Finding the pressure at which ZrO2 (P4_2/nmc) reaches the wanted lattice parameter a

To see where the lattice parameter a of ZrO2 (P4_2/nmc) comes to 3.554 Å within 0.002 Å, I varied the pressure and calculated each case with PBEsol in GPAW 26.7.0. Of all the settings, only 0, 2.5, 5 and 7.5 GPa are open to me for runs.

At 7.5 GPa, the first result was 3.542 Å.

The value so far was too low. Since pressure usually shortens the lattice parameters, I knew which side to go to, and the next run at 5 GPa gave 3.553 Å.

This is close enough to 3.554 Å, and the search ended with that run.